Finding the share of Si replaced by Sn that gives SiSeS (P1) a chosen mean nearest-neighbour distance

In this part I wanted to find out at which share of Si replaced by Sn the mean nearest-neighbour distance of SiSeS (P1) reaches 2.2131 Å, within 0.0070 Å. To answer this I ran calculations with PBEsol in GPAW. My calculations are limited to the settings 0, 25, 50, 75 and 100 %.

At 0 %, where I began, the value came out as 2.1961 Å. I began with the extreme setting, but the value it gave was too low. All remaining settings lay on one side of it. With 25 % I obtained 2.2146 Å. Since this lies within the tolerance, I took it as the final result and stopped.